The aim is to find the thickness of a film with (11-20) faces for which LiBC (P6_3/mmc) has a band gap of 0.42 eV, with a tolerance of 0.05 eV. Each run is a calculation with r2SCAN in GPAW. The atomic positions and cell shapes were taken from a prior relaxation with PBE. Keep in mind that runs exist for 4.1, 5.5, 6.9 and 8.2 Å only.

A first calculation at 5.5 Å yields 1.02 eV.

That is too high, and one run alone does not show which way to go, so a second run is made at 4.1 Å. It gives 0.44 eV. That is close enough to the target of 0.42 eV, and the search ends after two runs.